Calculations with MACE-MPA-0+D3(BJ), performed with MACE 0.3.16, are used to establish at which biaxial strain in the (0001) plane the maximum zone-centre phonon frequency without LO shift of GaInSeS (P3m1) comes to 292 cm⁻¹ within 1 cm⁻¹. The settings open to calculation are restricted to 0, +1.2, +2.4 and +3.6 %.

The search is begun at 0 %, where 301 cm⁻¹ is obtained. A value that is too high was obtained in the first run, which used the end point of the range of settings. The remaining settings all lie on one side of it, and +2.4 % is taken next. It gives 283 cm⁻¹. If the last two runs are joined by a straight line, the target is reached at about +1.2 %. The nearest setting that can be used is +1.2 %, where the value is 292 cm⁻¹. Since this falls within the tolerance, the search is complete, three runs having been made.